Calculations with PBE in SIESTA were run on 16 crystals of space group R3m that contain arsenic, one at a time, to find one whose density reached 5.32 g/cm³ within 0.10 g/cm³. Listed below is the mean atomic mass of each candidate, known in advance.

| candidate | mean atomic mass (u) |
|---|---|
| Ga3BAs4 | 65.0 |
| In2SbAs | 106.6 |
| In3BAs4 | 81.9 |
| BaSrAsI | 106.7 |
| BePbAs2 | 91.5 |
| NiAgAsI | 92.1 |
| Al2Ga2As3N | 54.0 |
| MgIrAs2 | 91.6 |
| Al5Sb2As2P | 55.9 |
| AlInAs2 | 72.9 |
| GaInSbAs | 95.3 |
| Al3Ga2As3P2 | 50.7 |
| Al3BAs4 | 48.9 |
| Al2Ga2As3P | 56.1 |
| GaB3As4 | 50.2 |
| Al3Ga4Sb3As4 | 73.2 |

The next candidate was chosen using earlier results for crystals of space group R3m that contain arsenic, in which a higher mean atomic mass mostly came with a higher density. The first crystal calculated was BePbAs2, with a result of 6.22 g/cm³. To bring the value down toward the target, a lower mean atomic mass was tried: AlInAs2, at 72.9 u, which gave 4.54 g/cm³. A straight line through the last two results put the target at a mean atomic mass of about 81.5 u. Of those left, In3BAs4 came nearest (81.9 u) and gave 5.22 g/cm³. That matched the target of 5.32 g/cm³ within the tolerance, and the search among crystals stopped here.